Search over pressure for the target maximum atomic spin moment of MnWSb2 (P-3m1)

For MnWSb2 (P-3m1), we vary the pressure and calculate the maximum atomic spin moment with PBE in GPAW until it meets 2.353 μB, within 0.030 μB. The available runs cover 0, 1.5, 3, 4.5 and 6 GPa and no other settings.

The search begins at 3 GPa, with a result of 2.879 μB. This is too high, and one run does not show which way to move, so the second run goes to 1.5 GPa. It gives 2.915 μB. The result moves away from the target, so we reverse the direction and run at 4.5 GPa, obtaining 2.807 μB. The last step moved in the right direction but not far enough, so the next run goes further, to 6 GPa. It gives 2.334 μB. The result matches the target of 2.353 μB within the tolerance, and the search stops after four runs. An interpolation between the runs places a value of exactly 2.353 μB near 5.94 GPa.

For reference, the following table lists the runs described above in chronological order.

```
pressure (GPa),max. spin moment of an atom (μB)
3,2.879
1.5,2.915
4.5,2.807
6,2.334
```